Tuning the density of LaWN3 (R3c) by pressure

Using PBEsol in the unnamed code, we look for the pressure at which the density of LaWN3 (R3c) comes to 9.72 g/cm³, with a tolerance of 0.03 g/cm³. Our runs are limited to the settings -2, -1, 0, 0.3, 0.7, 1.5, 3, 5, 7.5 and 10 GPa.

The search starts at 0 GPa, where the result is 9.58 g/cm³. The current value is too low, and pressure raises the density. The next setting is therefore 5 GPa. It returns 9.81 g/cm³. A straight line through the last two runs reaches the target at about 3.04 GPa. The nearest available setting is 3 GPa, which gives 9.72 g/cm³. With 9.72 g/cm³ at 3 GPa, the search reaches its target. It needs three runs.